The question is at which strain along [001] under uniaxial stress the density of ZrHfTi4N6 (C2/m) reaches 7.257 g/cm³, within 0.006 g/cm³. I answer it with r2SCAN calculations in the unnamed plane-wave code. I can run the calculations at 0, +0.8, +1.6 and +2.4 % and at no other settings.

I start at 0 % and get 7.331 g/cm³. The value so far is too high. Since stretching a crystal usually lowers its density, I move to +1.6 %, which gives 7.269 g/cm³.

That is the right direction, but not yet far enough. At +2.4 %, further on, I get 7.239 g/cm³. Although 7.257 g/cm³ falls between the results for the neighbouring settings +1.6 % and +2.4 %, neither of them comes within the tolerance, so the search ends without a match. Of the two, +1.6 % comes closest with 7.269 g/cm³, and interpolating linearly between them puts the target near +1.92 %.